We ask at which pressure the mean nearest-neighbour distance of Hf2WMo3N6 (P3m1) reaches 2.1983 Å, within 0.0006 Å, and answer this with calculations using r2SCAN in VASP. We restrict the runs to 0, 1.5, 3, 4.5 and 6 GPa, and no intermediate settings are computed.

At 6 GPa, the first calculation yields 2.1923 Å. The current result is too low, and pressure usually brings the atoms closer together. The next run therefore uses 3 GPa and yields 2.1981 Å. With this result inside the tolerance, the search concludes.